The aim is to find the pressure at which CoSbO3 (P4mm) has a mean nearest-neighbour distance of 1.915 Å, within 0.001 Å. Method: PBEsol in Quantum ESPRESSO. The available settings are 0, 3, 6 and 9 GPa, and no others can be run.

Starting at 0 GPa gives 1.930 Å. So far the result is too high. Because pressure usually brings the atoms closer together, the search moves to 6 GPa, which gives 1.920 Å.

A linear estimate from the last two runs puts the target near 9.0 GPa. The closest setting, 9 GPa, gives 1.915 Å. Close enough to the target. Search finished after three runs.

The table gives every run from this text in the order it was made.

<table>
<tr><th>pressure (GPa)</th><th>mean nearest-neighbour distance (Å)</th></tr>
<tr><td>0</td><td>1.930</td></tr>
<tr><td>6</td><td>1.920</td></tr>
<tr><td>9</td><td>1.915</td></tr>
</table>